# Finding the share of Zn replaced by Cd that gives MgZn2TeSe2 (Cmc2_1) a target mean nearest-neighbour distance

Which share of Zn replaced by Cd brings the mean nearest-neighbour distance of MgZn2TeSe2 (Cmc2_1) to 2.471 Å, within 0.007 Å? The answer is sought with LDA in SIESTA. Calculations are available only at the following settings: 0, 25, 50, 75 and 100 %.

A first calculation at 100 % yields 2.605 Å. Starting at an extreme setting gave a value above the target. The remaining candidates therefore all lie on one side, and 75 % is tried next. The result is 2.550 Å.

A straight line through the last two runs reaches the target at about 39 %. The nearest available setting is 50 %, which gives 2.520 Å. Drawing a straight line through the last two results puts the target near 9 %. At the nearest setting, 0 %, the result is 2.470 Å. With this value inside the tolerance, no further runs are needed.